# Finding a crystal with a chosen ionisation energy among films with (100) faces that contain oxygen

Using the unnamed code with PBEsol, I determine which of 13 films with (100) faces that contain oxygen has an ionisation energy of 7.393 eV, to within 0.100 eV, by calculating one candidate after another. The table below lists the mean nearest-neighbour distance of each candidate, taken from earlier calculations.

```
candidate          crystal structure                     film  mean nearest-neighbour distance (Å)
CaSO4(100)                      Cmcm                   10.5 Å                                1.629
Zr5Ti5Se2O18(100)                  –  10 Å, Se at the surface                                1.965
LaTaSiGeO8(100)                I-4m2                    3.5 Å                                1.774
MgZn3O4(100)                       –  11 Å, Mg at the surface                                1.903
Sr2GaSbO6(100)                  I4/m                    5.5 Å                                1.994
Bi2SO2(100)                     Pnnm                    7.6 Å                                2.281
Lu4S5O(100)                       C2                   19.6 Å                                2.399
Sr3SiO(100)                     Pnma                    3.5 Å                                2.554
TiO2(100)                     P2_1/c                    9.4 Å                                1.867
Sc2O3(100)                      C2/m                   22.5 Å                                2.029
KLaTi2O6(100)                  I-42m                   10.9 Å                                1.989
TaCrO4(100)                   Pmn2_1                    7.6 Å                                1.845
Ba2ZrO4(100)                  I4/mmm                    4.2 Å                                2.176
```

In earlier results for films with (100) faces that contain oxygen, the ones with a larger mean nearest-neighbour distance have mostly shown a lower ionisation energy. This guides which candidate I try next. For the first candidate, LaTaSiGeO8(100), the result is 6.746 eV. The value is below the target. I move to CaSO4(100), whose mean nearest-neighbour distance is smaller (1.629 Å), and obtain 7.451 eV. With this crystal the target is met, and I end the search after two runs.